**Worked example: which of the films with (001) faces that contain titanium has the wanted density of states near the Fermi level**

The task is to find, among 14 films with (001) faces that contain titanium, a crystal with a density of states near the Fermi level of 1.392 states/eV per atom, within 0.040 states/eV per atom. The density of states near the Fermi level is computed for one candidate after another, using PBEsol in GPAW.

Before starting, we collect the mean nearest-neighbour distance of each candidate. These results come from earlier calculations and appear in the table below.

| candidate | crystal structure | film | mean nearest-neighbour distance (Å) |
|---|---|---|---|
| Ti2SiGe3(001) | P2/c | 6.5 Å | 2.59 |
| TiSiGe(001) | P2/c | 6.5 Å | 2.54 |
| TiW2Si2Ge(001) | – | 12 Å, Ti at the surface | 2.61 |
| TiMoSi4(001) | P2/c | 11.8 Å | 2.47 |
| Ti4ZnAs4Se(001) | I4/mmm | 5.1 Å | 2.51 |
| TiGe2(001) | Fddd | 6.5 Å | 2.64 |
| TiSi(001) | Pnma | 9.9 Å | 2.45 |
| Ti(001) | fcc | 4.1 Å | 2.69 |
| TiNbN2(001) | I4_1/amd | 6.4 Å | 2.07 |
| HfTiZn(001) | – | 11 Å, Hf at the surface | 2.77 |
| TiNbCu2(001) | P2/m | 8.8 Å | 2.64 |
| TiAl(001) | C2/m | 4.3 Å | 2.66 |
| TiTa2Si3Ge3(001) | C2 | 20.0 Å | 2.60 |
| Hf3Ti2C5(001) | – | 12 Å, Ti at the surface | 2.19 |

Earlier results give us a guide for films with (001) faces that contain titanium. The mean nearest-neighbour distance and the density of states near the Fermi level mostly rise together in them. So a larger mean nearest-neighbour distance points to a higher density of states near the Fermi level.

The search begins with TiNbCu2(001), which gives 1.159 states/eV per atom.

The last result lies below the target. We pick Ti(001), since its mean nearest-neighbour distance of 2.69 Å is larger. Its result is 1.402 states/eV per atom.

This is within the tolerance. So this crystal is the one we were looking for.